## Locating the target volume per atom in a screen of crystals of space group P3m1

This report tracks a search among 11 crystals of space group P3m1 for a volume per atom of 18.9 Å³ within 0.5 Å³, using PBEsol in VASP, one candidate per run.

The candidates and their known mean atomic masses are listed below.

```json
[
  {"candidate": "VCrRu2N4", "mean atomic mass (u)": 45},
  {"candidate": "Mn2Co3Pd", "mean atomic mass (u)": 66},
  {"candidate": "MgMnO2", "mean atomic mass (u)": 28},
  {"candidate": "Al2Cu2Au3Pd2", "mean atomic mass (u)": 109},
  {"candidate": "Zn5HgSe2S4", "mean atomic mass (u)": 68},
  {"candidate": "TiTeO", "mean atomic mass (u)": 64},
  {"candidate": "InAuO2", "mean atomic mass (u)": 86},
  {"candidate": "AlIn3As3N", "mean atomic mass (u)": 76},
  {"candidate": "SiC7", "mean atomic mass (u)": 14},
  {"candidate": "Ni4Ag5Sn3", "mean atomic mass (u)": 94},
  {"candidate": "Ti3V3Al2C4", "mean atomic mass (u)": 33}
]
```

In earlier results for crystals of space group P3m1, the volume per atom is mostly larger where the mean atomic mass is higher. This is used to pick candidates.

We start with Zn5HgSe2S4. Its volume per atom comes out as 21.2 Å³. This is too high, so next is a crystal with a lower mean atomic mass: TiTeO, with 64 u. It gives 18.6 Å³. This crystal fits the target within tolerance, so the search stops here.